The question addressed here is what strain along [0001] under uniaxial stress gives SiC (P3m1) a volume per atom of 10.442 Å³, allowing a deviation of 0.020 Å³. It is answered by calculations with PBEsol in VASP. Results can be obtained at -2, -1, 0, +1 and +2 %, but not at intermediate or further settings.

The first run, at 0 %, gives 10.351 Å³. The result up to this point is too low. Given that stretching a crystal usually gives it more volume, the setting +1 % is taken next, and it gives 10.436 Å³. The tolerance is satisfied with this run, which concludes the search after two runs.